The question was what biaxial strain in the (001) plane brings the minimum direct gap of HfTiO4 (P2_1) to 2.63 eV, give or take 0.01 eV. I searched for the answer with PBE in CP2K. All structures had been relaxed with PBEsol first, and I used them as they were. Runs are possible only at -2.25, -1.5, -0.75 and 0 %.

Starting at 0 %, I got a value of 2.57 eV.

The value from my first run was too low, and that run had used the last setting available in that direction. That left one side only, so I tried -1.5 % and got 2.63 eV.

This is close enough to 2.63 eV, and the search ended with that run.